Calculations with GFN1-xTB in tblite 0.8.0 were used to find the strain along [001] under uniaxial stress at which the uniaxial stress of In6AsP5 (Cm) is 1.32 GPa, within 0.10 GPa. The setting can only take the values -2, -1, +1 and +2 %.

At -2 % the result is -1.31 GPa. The last value is too low, and more stretching needs more tensile stress. The next setting is therefore -1 %, with a result of -0.65 GPa.

The last two runs, joined by a straight line, reach the target at roughly +2.0 %. At +2 %, the nearest possible setting, the result is 1.34 GPa. This meets the target within the tolerance. Total: three runs.